Target: a volume per atom of 12.60 Å³ for Zr3Si5C8 (P3m1), with a tolerance of 0.01 Å³. We vary the strain along [0001] under uniaxial stress and calculate each case with PBE in VASP. Only -1, 0, +1 and +2 % are possible settings for a run here.

Run one, at +1 %: 12.74 Å³. The current value is too high, and stretching a crystal usually gives it more volume. So the next run uses 0 %. The result is 12.67 Å³. A straight line through the last two runs reaches the target at about −1.0 %. The nearest available setting is −1 %, and it gives 12.60 Å³. That lands within the tolerance around the target 12.60 Å³, and we stop.